# Search over biaxial strain in the (100) plane for a target minimum direct gap of Li2SiO3 (Cmc2_1)

Which biaxial strain in the (100) plane gives Li2SiO3 (Cmc2_1) a minimum direct gap of 5.922 eV within 0.010 eV? Calculations with PBE in the unnamed code answer this. The calculations start from structures that had already been relaxed with LDA. The accessible settings are limited to -2.4, -1.6, -0.8 and 0 %.

We start at 0 % and obtain 5.841 eV. At the end of the range, the first run fell short of the target. That leaves the settings on one side only. With -1.6 %, the result is 5.988 eV.

The last two runs, joined by a straight line, point to about -0.88 %. At -0.8 %, the nearest setting available, the result is 5.916 eV. This is within the tolerance, so the search ends after three runs.